Band gap search among crystals that contain oxygen

Search among 13 crystals that contain oxygen for a band gap of 0.90 eV (tolerance 0.20 eV). Each candidate run separately, r2SCAN+rVV10 in VASP 6.6.1. Geometry from a prior relaxation with LDA. Known mean atomic mass for all candidates:

| candidate | mean atomic mass (u) |
|---|---|
| TiMnPb2O6 (P4/mmm) | 61.32 |
| CrAg3ClO4 (P4/nmm) | 52.78 |
| La2Hf3Ag2O10 (I4/mmm) | 69.94 |
| ScAl2GaO6 (R3) | 26.46 |
| Sc2ZnO4 (spinel) | 31.33 |
| Ba4Zr3TaO12 (Im-3m) | 59.80 |
| TiGe3O8 (Imm2) | 32.81 |
| Zn4SeO7 (F-43m) | 37.71 |
| ReSeO6 (P6/mmm) | 45.15 |
| ZrHf2GeO8 (Amm2) | 54.07 |
| K2TaNbO6 (P4/mmm) | 44.80 |
| Li2TaSbO6 (C2/m) | 41.26 |
| ScAlMgO4 (R3m) | 22.89 |

The choice of candidates relies on earlier results for crystals that contain oxygen, in which a higher mean atomic mass has mostly come with a smaller band gap. Start with K2TaNbO6: 2.02 eV. Too high, so the search moves to a higher mean atomic mass. CrAg3ClO4, with 52.78 u, gives 0.91 eV. This crystal fits. No further candidates checked.